### Density across crystals that contain chlorine: searching for a target value

The question is which of 10 crystals that contain chlorine has a density of 2.4 g/cm³, within 0.1 g/cm³. The density is calculated with SevenNet-l3i5+D3(BJ) in SevenNet, one candidate at a time.

For each candidate the mean atomic mass is already available:

```
candidate,mean atomic mass (u)
LiBiSCl2 (Cmcm),63.78
Cd2I3Cl (R-3m),106.83
LaClO (P4/nmm),63.45
YTaCl8 (P2),55.35
AgBiCl4 (C2/m),76.44
AgBiTeCl2 (Cmcm),103.07
YBe2N2Cl (P-6m2),28.40
Re3Se4Cl (P-1),113.75
Ba2SrPbI2Cl2F4 (Pm),80.85
K2BrCl (R-3m),48.39
```

A rule of thumb from earlier work on crystals that contain chlorine: where the mean atomic mass is higher, the density is mostly higher. This guides the choice here.

Starting with YTaCl8, the result is 3.3 g/cm³. We are above the target, so I chose K2BrCl, which has a lower mean atomic mass (48.39 u). The calculation gives 2.4 g/cm³. So this crystal is the one, found after two runs.